## Selecting a crystal from crystals that contain sulfur by its formation energy

In this section I try to find which of 12 crystals that contain sulfur has a formation energy of -1.46 eV/atom to within 0.05 eV/atom, calculating the formation energy of one candidate after another with PBE in GPAW 26.7.0. For each candidate, the mean atomic mass is already known, as shown in the table below.

```
candidate             mean atomic mass (u)
MgCd3Se2S2 (P3m1)                     72.9
MgCdSeS (P3m1)                        61.9
Ag3PS4 (I-42m)                        60.4
Mg6Se5S (Cm)                          47.7
Zn4Be2Cd3Hg3S12 (Cm)                  66.8
ZrCrAgS4 (P2/m)                       54.2
AlGaAg2S4 (Aem2)                      55.1
CrCu2SnS4 (I-42m)                     53.3
Ag2S (Pn-3m)                          82.6
Ge2Sb2TeSe2S2 (Cm)                    82.0
Sc2FeS4 (spinel)                      39.1
SnBi2Te2S2 (I-4m2)                   122.3
```

Earlier results for crystals that contain sulfur show that those with a higher mean atomic mass mostly also have a higher formation energy, and this trend was used to guide the choice of candidates.

I started with SnBi2Te2S2, and its formation energy comes out as -0.13 eV/atom. Since the result is too high, I chose a crystal with a lower mean atomic mass next, namely Ag3PS4 (60.4 u), and it gives -0.18 eV/atom. The value is above the target, so the search moves to a candidate with a lower mean atomic mass. This is Sc2FeS4, whose mean atomic mass is 39.1 u, and it gives -1.43 eV/atom. As this falls within the allowed deviation from -1.46 eV/atom, this crystal is the one that was sought, and the search stopped here.